### Search over biaxial strain in the (0001) plane for a wanted volume per atom of Hf2MoCN2 (P3m1)

The question was at which biaxial strain in the (0001) plane the volume per atom of Hf2MoCN2 (P3m1) reaches 11.25 Å³, within 0.01 Å³. It was answered by calculations with PBE in CP2K. Calculations are restricted to the settings -1.5, -1, -0.5 and 0 %, and no others can be run.

The first run, at 0 %, gave 11.45 Å³. So far the value is too high. The next setting, −1 %, was picked on the side indicated by the fact that stretching a crystal usually gives it more volume, and it gave 11.31 Å³.

A straight line through the last two runs reaches the target at about −1.43 %. The nearest available setting, −1.5 %, was run next and gave 11.25 Å³. The tolerance is met by this value, so the search was concluded.